### Finding the biaxial strain in the (100) plane that gives NiCu2Ru (Cm) a target in-plane stress

Which biaxial strain in the (100) plane gives NiCu2Ru (Cm) an in-plane stress of -6.1 GPa, to within 0.8 GPa? Runs with PET-OMat-S in UPET settle the question. For this task, you pick your runs from -2, -1, +1 and +2 % and from nothing else.

The search begins at +1 %, which gives 3.3 GPa. The current value is too high. From physics we know that more stretching needs more tensile stress, so -2 % is the sensible next choice. It yields -8.0 GPa.

The runs at -2 % and +1 % enclose the target. The next run, at -1 % in between, yields -3.8 GPa. No setting reaches the target of -6.1 GPa. The neighbouring settings -2 % and -1 % give results on either side of it, but neither lies within the tolerance. The closer one is -2 %, with -8.0 GPa. A straight line between the two results crosses the target at about -1.5 %.